Here we search for the biaxial strain in the (0001) plane at which the volume per atom of MnFeAs (P-62m) equals 12.427 Å³ to within 0.010 Å³, using PBEsol in VASP. Calculations are only available at the following settings: -2, -1, 0, +1 and +2 %.

We start at 0 %, which gives 12.467 Å³. So far the result is too high. We know that stretching a crystal usually gives it more volume, and that points the search toward -2 %. The run with -2 % gave 12.343 Å³.

A linear estimate based on the last two runs gives about -0.6 %. The closest available choice is -1 %, which yields 12.421 Å³. This meets the target of 12.427 Å³ within the tolerance, so no further runs are needed.